A target band gap among crystals that contain potassium

Let's search 14 crystals that contain potassium for one whose band gap comes to 6.1 eV, within 0.2 eV, calculating one candidate at a time with HSEsol in VASP 6.6.1. For the structures, we used ones already relaxed with PBEsol, a separate method from the one used here.

The table gives the mean atomic mass for all the candidates, known beforehand.

| candidate | mean atomic mass (u) |
|---|---|
| K2PdH4 (I4/mmm) | 26.9 |
| K2PtC2 (P-3m1) | 59.5 |
| KLaHf2O6 (Fm-3m) | 63.1 |
| KLaSn2O6 (P4/mmm) | 51.1 |
| RbKSe3 (Cm) | 72.3 |
| K2Si2O5 (I4_1/a) | 23.8 |
| KLaHf2O6 (Amm2) | 63.1 |
| RbKNiF6 (F-43m) | 33.0 |
| K2HfSb2S6 (P-3) | 63.0 |
| KLaHfTiO6 (F-43m) | 50.0 |
| KGaSe2 (I-42d) | 66.7 |
| KZnF3 (cubic perovskite) | 32.3 |
| K2S (antifluorite) | 36.8 |
| KZrPBr2 (P-6m2) | 64.2 |

Because earlier results for crystals that contain potassium show a higher mean atomic mass mostly paired with a smaller band gap, the mean atomic mass guides which candidate to try.

We start with K2HfSb2S6, whose band gap comes out as 2.5 eV. The result lies below the target. The next candidate therefore has a lower mean atomic mass, namely K2Si2O5 at 23.8 u, and gives 6.1 eV. That matches 6.1 eV, so the search ends here after two runs.